Goal: find one of 11 crystals of space group P4/mmm with a Drude plasma energy of 5.360 eV, within 0.070 eV. Candidates are calculated one by one with PBEsol in the unnamed plane-wave code.

Earlier calculations provide the Fermi velocity for all candidates, as listed here.

| candidate | mean Fermi velocity (×10⁵ m/s) |
|---|---|
| NbAlRh2 | 5.74 |
| Cu2PtW | 2.79 |
| NbCo2Ru | 3.35 |
| Ti2CuW | 3.32 |
| NbPtRh2 | 3.80 |
| NbAu3 | 6.21 |
| NbRhIr2 | 6.12 |
| TiAl2Co | 3.12 |
| NbGaCo2 | 3.91 |
| TiTa2Al | 2.92 |
| NbRuMo2 | 3.83 |

In earlier results for crystals of space group P4/mmm, the Fermi velocity and the Drude plasma energy mostly rise together. A higher Fermi velocity points to a higher Drude plasma energy. This guides the search.

1. Candidate 1 is TiAl2Co, with a result of 4.444 eV.
2. Below the target, so we move to a higher Fermi velocity. NbAlRh2 has 5.74 ×10⁵ m/s and gives 6.313 eV.
3. This is too high. So a crystal with a lower Fermi velocity is next: NbGaCo2, with 3.91 ×10⁵ m/s. It gives 5.316 eV.

The search is complete. This is the crystal it was looking for.